### A target electron affinity among films that contain tellurium

Calculations with PBEsol in Quantum ESPRESSO are used, one candidate at a time, to find which of 15 films that contain tellurium has an electron affinity of 3.84 eV to within 0.07 eV. Values of the band gap, known from earlier calculations, are collected below for all candidates.

| candidate | crystal structure | film | band gap (eV) |
|---|---|---|---|
| Zn5Te4Se(11-20) | R3m | 4.2 Å | 2.4 |
| Te5Se(100) | C2 | 5.9 Å | 0.3 |
| HfGeTe4(110) | Cmc2_1 | 3.8 Å | 1.2 |
| Hg2TeS(11-20) | R3m | 8.8 Å | 0.7 |
| SrTe(110) | rock salt | 7.0 Å | 1.0 |
| Sc2GeTe3Se(100) | Imm2 | 11.4 Å | 0.4 |
| Cd2Pb3Te2S3(11-20) | R3m | 8.4 Å | 1.0 |
| LaTeF(100) | P4/nmm | 6.4 Å | 0.9 |
| Zn4TeSe2S(11-20) | P3m1 | 4.0 Å | 2.8 |
| ZnCd3Te4(010) | Cm | 9.0 Å | 1.7 |
| Ge2SnTe2Se(010) | Cm | 4.2 Å | 0.6 |
| TeSe2(10-11) | – | 10 Å, Se at the surface | 0.2 |
| Hg4TeSeS2(010) | Cm | 10.8 Å | 0.4 |
| Cd3HgTe3Se(11-20) | R3m | 11.3 Å | 1.0 |
| CdPbTe2(11-20) | R-3m | 8.8 Å | 0.5 |

As earlier results for films that contain tellurium show, those with a larger band gap tend to have a smaller electron affinity, which serves as a guide in choosing candidates.

The first candidate is Te5Se(100), with an electron affinity of 4.98 eV.

Since the value is too high, a crystal with a larger band gap is chosen next. This is ZnCd3Te4(010), with 1.7 eV, and it gives 3.63 eV.

A straight line through the last two results puts the target at a band gap of about 1.5 eV. Of the candidates left, HfGeTe4(110) comes nearest at 1.2 eV, and it gives 3.86 eV.

With this result inside the tolerance, the search among crystals ends after three runs.